This section determines the share of Sn replaced by Pb required for FeSn2 (I4/mcm) to reach a mean nearest-neighbour distance of 2.909 Å within 0.007 Å. All runs were performed in VASP at the r2SCAN level. Only the settings 0, 25, 50, 75 and 100 % can be used for the runs.

The first run, at 25 %, gave 2.794 Å. As the result lies below the target and the trend is not yet known, a second point was calculated at 0 %, with the result 2.762 Å. The change went the wrong way, so 50 % was calculated next, on the other side, giving 2.833 Å. This moved towards the target without reaching it. Continuing in the same direction, 75 % gave 2.870 Å. The change was in the right direction but insufficient, and 100 % was therefore tried next, yielding 2.906 Å. This is within the tolerance of the target, and the search was ended after five runs.

For reference, the runs described above are tabulated below in order of execution.

```
share replaced (%)  mean nearest-neighbour distance (Å)
25                                                2.794
0                                                 2.762
50                                                2.833
75                                                2.870
100                                               2.906
```